Calculations with SevenNet-0 in SevenNet 0.13.0 are used to find the biaxial strain in the (010) plane at which the volume per atom of Sc2GeTe2Se2 (Pmm2) equals 27.390 Å³ to within 0.040 Å³. Runs can only be made at the following settings: -0.75, 0, +0.75 and +1.5 %.

The first run, at 0 %, gives 26.843 Å³. The result so far is too low, and stretching a crystal usually gives it more volume. On that basis the search continues with +0.75 %, which returns 27.110 Å³. The last two runs, joined by a straight line, point to roughly +1.54 %. Run at +1.5 %: 27.387 Å³. That meets the target of 27.390 Å³ within the set tolerance, so no further runs are needed.